## Search among crystals of space group P1 for a set effective hole mass

Which of 12 crystals of space group P1 has an effective hole mass of 0.4 mₑ, within 0.1 mₑ? We calculate the effective hole mass one candidate at a time with PBE in VASP.

Earlier calculations already provide the band gap for every candidate, listed here.

```
candidate      band gap (eV)
Al3GaIn2P2N4             1.4
Y2Al2GaInN6              2.3
Cs4Ga3BSe12              1.6
AlGa3In2As3P3            0.7
CsRbLu2Se4               2.0
HfSiGe2N4O2              2.9
AlGa2In3AsP5             0.7
AlGaIn6P8                0.7
Si2GeSn3S12              1.6
Al5In3As4P4              1.3
ZrHfTi2S8                0.6
Li2AsPSe4                0.6
```

Among crystals of space group P1, a larger band gap has mostly gone with a larger effective hole mass in earlier results, and the search uses this as a guide.

The first candidate is Cs4Ga3BSe12, and its effective hole mass comes out as 2.0 mₑ.

To bring the value down, the next candidate has a smaller band gap. This is ZrHfTi2S8 at 0.6 eV, giving 0.4 mₑ.

This crystal falls within the tolerance and is therefore the match. The search took two runs.